We want the density of states near the Fermi level of TiRu2Si (Heusler) to be 0.293 states/eV per atom, within 0.020 states/eV per atom, and vary the thickness of a film with (110) faces to get there. The calculations use optB88-vdW in CP2K. Structural relaxation was done first, with r2SCAN, and the calculations here were run on the resulting structures. Only the following settings can be run: 6.3, 10.5, 14.7 and 18.9 Å.

At 6.3 Å the result is 0.615 states/eV per atom.

First run: extreme setting, value too high. Only the settings on one side remain, so 14.7 Å comes next. Result: 0.297 states/eV per atom.

With this, the target 0.293 states/eV per atom is met within the tolerance. The search is complete.